Volume per atom of AgSbSe2 (P3m1) as a function of pressure

I ran PET-OMat-S+D3(BJ) in UPET to find the pressure at which AgSbSe2 (P3m1) reaches a volume per atom of 27.890 Å³. The tolerance was 0.200 Å³. I can only run it at 0, 2, 4 and 6 GPa.

The first run, at 0 GPa, gives 29.524 Å³. Right now the value is too high. Since pressure lowers the volume per atom, I moved to 4 GPa. The value there is 26.460 Å³. The linear estimate from the last two runs is about 2.1 GPa. I used 2 GPa, the closest setting, and got 27.983 Å³. That is close enough to the target of 27.890 Å³, and I stopped there.